## Thickness of a film with (001) faces as a control on the mean nearest-neighbour distance of Sr3SiO (Pnma)

Calculations with HSE06 in the unnamed code are used to determine the thickness of a film with (001) faces at which Sr3SiO (Pnma) has a mean nearest-neighbour distance of 2.568 Å, to within 0.004 Å. Calculations are available only at the following settings: 3.5, 7, 10.6 and 14.1 Å.

A first calculation at 7 Å gives a value of 2.591 Å. The value is too high, but with only one point the direction is unclear. A run at 14.1 Å gives 2.640 Å. The last step went the wrong way, so the next run is on the other side, at 3.5 Å. It gives 2.569 Å. That result is close enough to the target, so no further runs are needed. In total the search took three runs.